One candidate at a time, r2SCAN calculations in GPAW are used to find which of 14 films that contain antimony reaches an ionisation energy of 5.15 eV, to within 0.02 eV. The table below lists the band gap for each candidate, as obtained in earlier calculations.

```
candidate,crystal structure,film,band gap (eV)
GaInSb2(11-20),R3m,8.9 Å,0.894
Ga4Sb3As(010),Cm,10.6 Å,0.800
AlIn2SbP2(010),Imm2,8.6 Å,0.855
In2SbAs(11-20),P3m1,8.9 Å,1.237
Al4Sb2AsP(010),Cm,10.4 Å,0.810
AlIn2Sb2As(010),Imm2,13.2 Å,0.810
Al3Sb2As(010),Imm2,19.1 Å,0.934
Al2GaSbAs2(100),I-4m2,4.2 Å,1.507
Ge2BiSbTe5(010),Cm,12.1 Å,0.740
Al2GaSb2As(010),Imm2,12.7 Å,0.761
NaSbO3(100),Pnma,8.2 Å,1.595
In3SbAsP(010),Cm,8.7 Å,1.280
GaIn2Sb3(100),Imm2,4.5 Å,1.261
Al6SbAs3P2(010),Cm,18.2 Å,1.673
```

Earlier results for films that contain antimony show that those with a larger band gap mostly have a higher ionisation energy. This trend, which holds for films that contain antimony, was used to guide the choice.

1. The search begins with Ge2BiSbTe5(010), which gives 4.73 eV.
2. Since the result is too low, Al3Sb2As(010) follows, its band gap being larger at 0.934 eV. It gives 5.16 eV.

The result for Al3Sb2As(010), 5.16 eV, is within tolerance. Two runs were needed.